For Sr2HfTiO6 (Amm2), the strain along [100] under uniaxial stress is changed until the density comes to 6.31 g/cm³, within 0.01 g/cm³. Method: PBEsol. Program: VASP. Runs are available only at -2.4, -1.2, 0, +1.2 and +2.4 %.

The search starts at 0 %. The result is 6.39 g/cm³. The value is too high, and stretching a crystal usually lowers its density. So +1.2 % comes next. It gives 6.35 g/cm³.

A straight line through the two latest runs meets the target at about +2.4 %. At +2.4 %, the nearest setting, the run gives 6.31 g/cm³. This meets the target of 6.31 g/cm³. No further runs.